**The biaxial strain in the (001) plane at which CoNi4Si10 (C2/m) attains a prescribed density**

The density of CoNi4Si10 (C2/m) is to be brought to 4.821 g/cm³, within 0.004 g/cm³, by choosing the biaxial strain in the (001) plane. Calculations use PBE in CP2K. Only the settings -1, -0.5, 0, +0.5 and +1 % are available for calculation.

The first run, at +1 %, gives 4.756 g/cm³. The search has so far given a value that is too low. We used the fact that stretching a crystal usually lowers its density to choose the next setting. That setting is 0 %. The result is 4.800 g/cm³. From a straight line through the last two results, the target lies at about −0.48 %. The next run is at −0.5 % and gives 4.822 g/cm³. This is within the tolerance. The search is complete.